We want the biaxial strain in the (0001) plane that brings the volume per atom of GaSb (wurtzite) to 29.609 Å³, to within 0.050 Å³. Calculations with vdW-DF-C09 in SIESTA are used to find it. Only the settings -1, -0.5, 0, +0.5 and +1 % can be used for runs.

At −1 %, the first calculation gives 28.880 Å³.

The current value is too low. Since stretching a crystal usually gives it more volume, the next setting has to lie on the side that corrects this, which is 0 %. It gives 29.342 Å³.

A linear estimate based on the last two runs points to about +0.58 %. At +0.5 %, the closest setting available, we obtain 29.576 Å³.

The result is within the tolerance, which ends the search.

The runs from this workflow are gathered in the table below, in the order of execution.

| strain (%) | volume per atom (Å³) |
|---|---|
| −1 | 28.880 |
| 0 | 29.342 |
| 0.5 | 29.576 |